**Lattice parameter a of Li2MnO2 (P-3m1) as a function of share of O replaced by N**

At what share of O replaced by N does the lattice parameter a of Li2MnO2 (P-3m1) equal 3.150 Å to within 0.002 Å? This is determined by PBEsol calculations in Quantum ESPRESSO. Runs can be performed at 0, 8.33, 16.67 and 25 %, and at no other setting.

At 8.33 % the calculation yields 3.159 Å.

Result above target, direction unknown. Second run at 25 %: 3.129 Å.

A straight line through the last two runs reaches the target at about 13.3 %. The nearest available setting is 16.67 %, which gives 3.151 Å.

With this result the target of 3.150 Å is reached within the tolerance, and the search stops.

Every run from the preceding description appears in the table below, in sequence.

```
share replaced (%)  a (Å)
8.33                3.159
25                  3.129
16.67               3.151
```